Using G0W0@PBE in ABINIT, we look for the biaxial strain in the (001) plane that gives TaAgO3 (cubic perovskite) a minimum direct gap of 3.46 eV, within 0.02 eV. The crystal structures had been relaxed beforehand with another method, PBEsol. We are restricted to the settings 0, +1.5, +3 and +4.5 %, since these are the only ones for which calculations can be run.

A first calculation at 0 % yields 3.64 eV. The first run used a setting at one end of the available range, and its value came out too high. Only the settings on one side of it therefore remain, and the next is +1.5 %, which gives 3.55 eV.

Drawing a straight line through the last two results, we expect the target at about +3.0 %. The closest setting we can use is +3 %. It gives 3.45 eV. With this result inside the tolerance, the search is complete. It took three runs.

It is useful to see the whole sequence at once, and the table below gives each run in the order in which it was made.

```
strain (%)  minimum direct gap (eV)
0                              3.64
1.5                            3.55
3                              3.45
```